## Finding the pressure at which Y2ScAlN4 (P2/m) reaches a target lattice parameter c

Here the task is to tune the pressure until the lattice parameter c of Y2ScAlN4 (P2/m) is 5.6667 Å, within 0.0030 Å. The runs are done with r2SCAN in VASP. The available runs cover 0, 2, 4 and 6 GPa, and no other settings.

At 0 GPa, the first calculation gives 5.6899 Å. We move to 2 GPa, since the value so far is too high and pressure usually shortens the lattice parameters. This run gives 5.6668 Å. We are within the tolerance now, so the search stops here after two runs.